**Screening crystals of two elements for a target minimum optical phonon frequency**

The question addressed here is which of 12 crystals of two elements has a minimum optical phonon frequency of 122.48 cm⁻¹, within 7.00 cm⁻¹. The minimum optical phonon frequency is calculated with r2SCAN in VASP, one candidate at a time.

Earlier calculations provide the mean nearest-neighbour distance for each candidate, as given in the following table.

```
candidate     structure  mean nearest-neighbour distance (Å)
TaAg3        Cu3Au type                                2.922
Ba2Si      antifluorite                                3.478
InSn          NiAs type                                3.083
VAl                Cmmm                                2.642
Zr2Ni            I4/mcm                                2.707
Si3N4             I-43d                                1.743
Ta3Nb             Fm-3m                                2.868
Si3Ge5             Pmm2                                2.405
AlCd2            I4/mmm                                2.724
Al2Ni              Immm                                2.536
Ag3Sb              Pmm2                                2.919
Si7C               Pmm2                                2.137
```

For crystals of two elements, earlier results indicate that the minimum optical phonon frequency is mostly lower where the mean nearest-neighbour distance is larger. The choice of the next candidate follows this.

A first calculation for TaAg3 yields 65.04 cm⁻¹. Since the value is too low, a candidate with a smaller mean nearest-neighbour distance follows, namely Al2Ni with 2.536 Å. The calculation gives 209.92 cm⁻¹. A straight line through the last two results puts the target at a mean nearest-neighbour distance of about 2.769 Å. Of the remaining candidates, AlCd2 comes nearest (2.724 Å), and it gives 85.42 cm⁻¹. A straight line through the last two results puts the target at a mean nearest-neighbour distance of about 2.668 Å. VAl comes nearest among those left, at 2.642 Å. It gives 236.09 cm⁻¹. As the value exceeds the target, the next candidate is chosen with a larger mean nearest-neighbour distance. This is Zr2Ni (2.707 Å), which yields 123.70 cm⁻¹. This identifies the crystal sought, after five runs.